Using GPAW at the HSE06@PBE level, I search 11 crystals that contain beryllium for a band gap of 4.1 eV, with a tolerance of 0.1 eV, calculating one candidate at a time. The geometries come from an earlier relaxation with PBEsol, not from the method used for the properties.

Below, the candidates are listed with their mean atomic mass, which is already known.

| candidate | structure | mean atomic mass (u) |
|---|---|---|
| ZnBeHgTe3 | P3m1 | 109.63 |
| BeCd2HgSe4 | Pmm2 | 93.79 |
| ZnBe3SO3 | Pm | 21.56 |
| CaBeO4 | P2_1/c | 18.85 |
| ZnBe2CdO4 | Pm | 32.48 |
| KBe2BO3F2 | R32 | 17.10 |
| Zn3BeO4 | I-42m | 33.64 |
| Be2Cd2TeSe3 | P3m1 | 75.92 |
| BeS | zinc blende | 20.54 |
| K2Be2AsP | P-6m2 | 33.69 |
| ZnBeCdSe3 | P3m1 | 70.62 |

Since earlier results for crystals that contain beryllium mostly pair a higher mean atomic mass with a smaller band gap, I use the mean atomic mass to pick which candidate to try.

A first calculation for Zn3BeO4 yields 3.4 eV. Since the value is too low, the next candidate should have a lower mean atomic mass. I take ZnBe3SO3 (21.56 u), which yields 2.6 eV. The result for ZnBe3SO3 moved away from the target, against the rule of thumb, so the mean atomic mass is not all that matters. Since the value is too low, the next candidate should have a lower mean atomic mass. I take KBe2BO3F2 (17.10 u), which yields 8.0 eV. The value lies above the target, so I select BeS, with a higher mean atomic mass of 20.54 u. I find 4.1 eV. The value agrees with 4.1 eV within the tolerance, so this crystal is the answer to the search.